Search over 13 sheets that contain gallium for an ionisation energy of 5.961 eV, to within 0.050 eV. Calculations: PBE+D3(BJ) in VASP, one crystal at a time. Band gap for each candidate, from earlier calculations:

| candidate | form | band gap (eV) |
|---|---|---|
| GaAgBr4 | single layer | 1.433 |
| Ga3Se2S | single layer | 2.147 |
| LiGaCl4 | 3 layers | 3.281 |
| GaSBr | single layer | 1.447 |
| Ga3Te2Se | single layer | 1.439 |
| Ga3InSe2S2 | 2 layers | 1.568 |
| Ta2GaBiSe8 | 2 layers | 0.615 |
| GaTeCl | 3 layers | 2.178 |
| Ga4TeSe2S | 2 layers | 1.350 |
| GaSe | turned 180°, Se over Ga | 1.519 |
| GaIn5Te3Se3 | single layer | 1.502 |
| Ga5In3Se8 | single layer | 1.739 |
| GaS | parallel, S over a hollow | 2.098 |

Earlier results for sheets that contain gallium show that those with a larger band gap mostly have a higher ionisation energy. Used this to choose the next candidate.

1. Run 1: Ga3Te2Se, with an ionisation energy of 5.134 eV.
2. Too low, so next a crystal with a larger band gap: GaTeCl (band gap 2.178 eV), which gives 6.450 eV.
3. The last two results, joined by a straight line, meet the target at a band gap of about 1.903 eV. Of the remaining crystals, Ga5In3Se8 (1.739 eV) is closest. It gives 5.820 eV.
4. A straight line through the last two results puts the target at a band gap of about 1.837 eV. Nearest of those left is GaS, at 2.098 eV, and it gives 5.952 eV.

This is the crystal sought (target 5.961 eV). Search stopped after four runs.